We want the biaxial strain in the (001) plane at which RbBr (rock salt) has a volume per atom of 40.66 Å³, give or take 0.10 Å³. The runs below use PBEsol in VASP. The choice is limited to -1.6, -0.8, 0, +0.8 and +1.6 %, so any answer has to be one of those.

Starting at 0 %, the run gives 40.13 Å³. At this point the result is too low. The physics helps here: stretching a crystal usually gives it more volume. So +0.8 % is the sensible next step, and it returns 40.70 Å³. The result is within the tolerance around the target, which ends the search after two runs.